Target: a minimum direct gap of 2.97 eV for GaAlN2 (P-4m2), within 0.01 eV. Variable: biaxial strain in the (001) plane. Method: LDA in VASP 6.6.1. Runs can be made only at 0, +0.8, +1.6 and +2.4 %. Settings in between cannot be run.

The search begins at +2.4 %, with a result of 2.94 eV.
A value that is too low at an end setting leaves one direction open. The search takes that direction. +1.6 % gives 2.97 eV.
This lies within the tolerance. The search ends.